Goal: find the strain along [1-100] under uniaxial stress at which WMoS4 (P-6m2) has a minimum direct gap of 1.585 eV within 0.009 eV, using PBE+D3(BJ) calculations in VASP. At settings other than -2, -1, 0, +1 and +2 %, no runs can be done.

First run: 0 %, giving 1.545 eV. Since the value is too low and a single run cannot tell the direction, +1 % is tried next, giving 1.500 eV. Drawing a straight line through the last two points puts the target near -0.9 %, so -1 % comes next and gives 1.591 eV. This falls within the tolerance, so the search for 1.585 eV ends with three runs.